On the choice of biaxial strain in the (0001) plane for a specified density in WMoS4 (R3m)

For WMoS4 (R3m), the biaxial strain in the (0001) plane is sought at which the density equals 6.544 g/cm³ within a tolerance of 0.010 g/cm³. The calculations use PBE+D3(BJ) in VASP. At settings other than 0, +0.75, +1.5 and +2.25 %, no runs could be done.

The first run, at +1.5 %, gives 6.396 g/cm³.

It is known that stretching a crystal usually lowers its density. With the current value too low, the search therefore moves to +0.75 %, where the result is 6.467 g/cm³.

A linear estimate from the last two results places the target near −0.06 %. The run is made at 0 %, the closest available setting, and yields 6.539 g/cm³.

The deviation from the target is now within the tolerance, and the search is concluded.